Choice of a crystal among crystals of space group Cmmm by density

Which of 10 crystals of space group Cmmm has a density of 8.278 g/cm³, within 0.040 g/cm³? The density is calculated with MEAM in LAMMPS, one candidate at a time.

The table lists the known mean atomic mass of every candidate.

```
candidate  mean atomic mass (u)
MnFe3                        56
FeCoNi6                      58
CoCu3                        62
Ni2Pt                       104
Fe5Co                        56
FeNi                         57
Fe5Co3                       57
Fe7Co5Ni2                    57
MnFe2Ni5                     58
Al3CoNi2                     43
```

The search is guided by a trend seen in earlier results for crystals of space group Cmmm: where the mean atomic mass is higher, the density is mostly higher as well. First comes Fe5Co. Its density is 8.051 g/cm³. The result is too low. A crystal with a higher mean atomic mass follows, FeCoNi6 at 58 u, and gives 8.719 g/cm³. The result is too high. A crystal with a lower mean atomic mass follows, FeNi at 57 u, and gives 8.258 g/cm³. With 8.258 g/cm³, FeNi meets the target of 8.278 g/cm³ after three runs.